The task is set for Al2Cu (I4/mcm). At which share of Al replaced by Sn does its formation energy come to 0.06 eV/atom, within 0.02 eV/atom? Calculations with r2SCAN+SOC in the unnamed code are used to answer this. No settings other than 0, 25, 50, 75 and 100 % can be used for the runs.

The starting point is 75 %. There, 0.15 eV/atom is found. Too high a value is obtained. One run does not show the direction. A second run is therefore made at 100 %, with 0.16 eV/atom.

The direction was wrong. A run on the other side, at 50 %, gives 0.06 eV/atom. The tolerance is met, so no further runs are needed.

For reference, the runs are tabulated below in the sequence in which they were performed.

```
share replaced (%)  formation energy (eV/atom)
75                                        0.15
100                                       0.16
50                                        0.06
```